The aim here is a lattice parameter b of 11.5008 Å for Mo2TeS3 (single layer), to within 0.0300 Å, by adjusting the share of S replaced by Se. Each trial is a calculation with Stillinger-Weber in LAMMPS. Only the following settings can be computed: 0, 16.7, 66.7, 83.3 and 100 %.

We begin at 100 %, which gives 11.6931 Å. The first run already used a setting at one end of the available range, and its result came out too high. That leaves only settings on one side to try, so the next run uses 83.3 %. It gives 11.6058 Å. Following a straight line through the latest two runs leads to roughly 63 %. At 66.7 %, the closest setting, the value is 11.5153 Å. With this, the target of 11.5008 Å is met within the tolerance, and no further runs are needed.